For Hf4TiC2N3 (R3m), we search for the strain along [0001] under uniaxial stress that gives a uniaxial stress of 3.544 GPa within 0.700 GPa. The calculations use r2SCAN in the unnamed plane-wave code. The available settings are -1.5, -0.75, +0.75 and +1.5 %, and no others.

The search begins at +1.5 %, where the result is 6.647 GPa. The value so far is too high. Since more stretching needs more tensile stress, the next run moves to −0.75 %, which gives −3.406 GPa. Drawing a straight line through the last two results, we expect the target at about +0.81 %. The nearest setting, +0.75 %, yields 3.346 GPa. This is close enough to the target of 3.544 GPa, which ends the search after three runs.